Search for the pressure that gives Hg2Pb2SeS3 (P3m1) a target lattice parameter a

Target: a lattice parameter a of 4.2968 Å for Hg2Pb2SeS3 (P3m1), within 0.0090 Å, reached by adjusting the pressure. Each run is a PET-OMat-S calculation in UPET. Calculations are possible at 0, 1.5, 3 and 4.5 GPa and at no other setting.

At 0 GPa, the first result is 4.3654 Å.

So far the result is too high. It is known that pressure usually shortens the lattice parameters. The next setting was therefore 1.5 GPa, which gave 4.2992 Å. With this, the target of 4.2968 Å is matched within the tolerance. The search ends here.